Searching films that contain aluminium for a target electron affinity

Among 10 films that contain aluminium, which one has an electron affinity of 3.2 eV, to within 0.1 eV? Each candidate is calculated in turn with HSE06, using the unnamed plane-wave code.

From previous calculations we already know the band gap of each candidate. These values are collected in the following table.

| candidate | crystal structure | film | band gap (eV) |
|---|---|---|---|
| ZnAlNO(100) | Pca2_1 | 13.7 Å | 3.0 |
| SrAlGaSe4(101) | P4/nbm | 12.0 Å | 2.9 |
| AlSiP3(001) | Pnma | 12.1 Å | 1.1 |
| AlAgHg2S4(100) | I-42m | 11.5 Å | 2.2 |
| GaAlAs2(110) | I-42d | 14.0 Å | 1.4 |
| ZnAl4As4Se(11-20) | R3m | 6.0 Å | 1.0 |
| AlCu2BS4(100) | I-4 | 7.6 Å | 2.1 |
| SrAlGaS4(101) | P4/nbm | 9.2 Å | 3.6 |
| GaAlSb2(110) | I-42d | 17.4 Å | 1.2 |
| AlCuO2(10-10) | P6_3/mmc | 9.9 Å | 2.9 |

To guide the choice, we rely on earlier results for films that contain aluminium: where the band gap is larger, the electron affinity is mostly smaller.

Our first candidate, AlSiP3(001), gives 4.5 eV. The result is above the target, so we move to a crystal with a larger band gap. We choose SrAlGaSe4(101) (2.9 eV), which gives 3.5 eV. A linear estimate from the last two results suggests a band gap of about 3.4 eV. Among those left, SrAlGaS4(101) is nearest, with 3.6 eV. Its result is 3.1 eV. The target of 3.2 eV is met within the tolerance, so this is the crystal we wanted.